Using PBEsol in the unnamed plane-wave code, we look for the biaxial strain in the (001) plane at which Ga3InAs4 (P-43m) has an in-plane stress of 0.98 GPa, give or take 0.20 GPa. In this workflow the setting can take the values -2.4, -1.2, +1.2 and +2.4 % and nothing in between.

The first run, at -2.4 %, gives -2.66 GPa. The next run uses +1.2 %. It was chosen because the value so far is too low and because more stretching needs more tensile stress. The result is 1.08 GPa. The result is within the tolerance, which ends the search.